Picking out one of the crystals that contain arsenic with a given Young's modulus

Here there are 13 crystals that contain arsenic, and the goal is the one whose Young's modulus comes to 106.9 GPa, within 3.0 GPa. Each candidate is calculated separately with PBEsol, using VASP 6.6.1. Each candidate's volume per atom is already known from earlier calculations, and the table below lists them:

| candidate | volume per atom (Å³) |
|---|---|
| Al2In2SbAsP2 (Pmm2) | 25.445 |
| Ga3AlAs4 (R3m) | 22.747 |
| Mg2AsCl (P3m1) | 22.858 |
| Al3InAs4 (P-43m) | 24.105 |
| AlGaIn2Bi2As2 (Pmm2) | 29.834 |
| AlIn5Sb3As3 (P3m1) | 30.408 |
| BaAuAs (P6_3/mmc) | 26.514 |
| Ga3As2N (Cmc2_1) | 18.051 |
| Ga3As2P (P3m1) | 21.769 |
| Be2GeSnAs4 (I-4) | 20.803 |
| BaSrCdAs2 (P3m1) | 29.856 |
| K3Cu3As2 (R-3m) | 23.794 |
| In4As3N (P-43m) | 24.485 |

Among earlier results for crystals that contain arsenic, those with a larger volume per atom mostly have a lower Young's modulus, so that is what guides the choice here.

The first calculation is for Al3InAs4, and the result is 90.7 GPa.

Since that is too low, Ga3AlAs4, with a smaller volume per atom of 22.747 Å³, is next. Result: 105.4 GPa.

That settles it: this crystal is the one we were looking for.